This page tracks a search: what strain along [001] under uniaxial stress brings the volume per atom of Ba2ZrTiO6 (P4/mmm) to 14.270 Å³, to within 0.010 Å³? The calculations use PET-OMat-S in UPET. Only 0, +1, +2 and +3 % are available as settings for the runs.

We begin with 0 %, which gives 14.195 Å³. So far the result is too low. We know that stretching a crystal usually gives it more volume, so the next run uses +2 % and gives 14.345 Å³. From the last two runs, a linear estimate gives about +1.0 %. The nearest setting we can use is +1 %, and it gives 14.269 Å³. With this result inside the tolerance, the search is complete.